The question addressed here is which pressure yields a mean nearest-neighbour distance of 2.2198 Å for Zr2Nb3C2N3 (R3m), within 0.0010 Å. It is answered by CHGNet 0.3.0 calculations in the chgnet package. The set of settings for which runs are possible is limited to 0, 3, 6 and 12 GPa.

At 12 GPa, a value of 2.2066 Å is obtained. The last value was found to be too low. This points to the side of 3 GPa, because pressure usually brings the atoms closer together, and a value of 2.2260 Å was obtained with that setting. A straight line through the last two results reaches the target at about 5.9 GPa. The nearest available setting, 6 GPa, gives 2.2194 Å. Since the deviation from 2.2198 Å is within the tolerance, this setting was accepted and the search was terminated after three runs.